Search among 13 crystals that contain silicon for a band gap of 2.95 eV within 0.20 eV, calculating one candidate at a time with RPBE in GPAW. Structures were relaxed beforehand with LDA.

Each candidate with its known mean atomic mass:

| candidate | structure | mean atomic mass (u) |
|---|---|---|
| NbSi2 | P6_222 | 49.7 |
| SiC | R-3m | 20.0 |
| YNbSiGeO8 | I-4m2 | 34.2 |
| SiGeO4 | P-6m2 | 27.5 |
| Si11Sn | R3 | 35.6 |
| ZrTiSi2 | Cmmm | 48.8 |
| Si2CO6 | C2 | 18.2 |
| HfTiSi2 | Cmmm | 70.6 |
| ZrCo6Si6 | P6/mmm | 47.2 |
| Si2N2O | Cmc2_1 | 20.0 |
| SnSiO4 | P-6m2 | 35.1 |
| ZrCo6Si2Ge4 | P-6m2 | 60.9 |
| NiPd3Si8 | Cmmm | 50.2 |

The choice is guided by earlier results for crystals that contain silicon: where the mean atomic mass is higher, the band gap is mostly smaller.

Start with Si2N2O. Its band gap is 5.34 eV. This is too high, so a crystal with a higher mean atomic mass is taken next: SnSiO4, whose mean atomic mass is 35.1 u. It gives 3.08 eV. That meets the target. The search ends with this crystal after two runs.